Crystals that contain phosphorus selected by their mean nearest-neighbour distance

Using PET-OMAD-S in UPET, we calculate the mean nearest-neighbour distance of 9 crystals that contain phosphorus one at a time until one reaches 2.5611 Å, within 0.0080 Å.

We start from the mean atomic mass of the candidates, which is known and listed here.

```
candidate    structure  mean atomic mass (u)
AlGa5In2P8        P3m1                 53.31
Ga3InBi3P          R3m                122.74
ScGaP2O8           P-4                 25.38
CaZn2SbP          Pmmm                 64.71
Al12Sb3As8P         Cm                 54.98
Al2Ga2As3P       P-4m2                 56.14
Al2Ga2InP5       I-4m2                 46.31
AlIn2AsP2         Imm2                 65.58
SrTaP2I           Ima2                 91.48
```

For crystals that contain phosphorus, earlier results indicate that the mean nearest-neighbour distance is mostly larger where the mean atomic mass is higher. This relation helps in choosing which candidate to try.

For ScGaP2O8, the first candidate, the calculated mean nearest-neighbour distance is 1.6024 Å.

As the value is too low, the next candidate should have a higher mean atomic mass. For Ga3InBi3P, with 122.74 u, the calculation gives 2.5616 Å.

This crystal is therefore the one being looked for, and the search stops.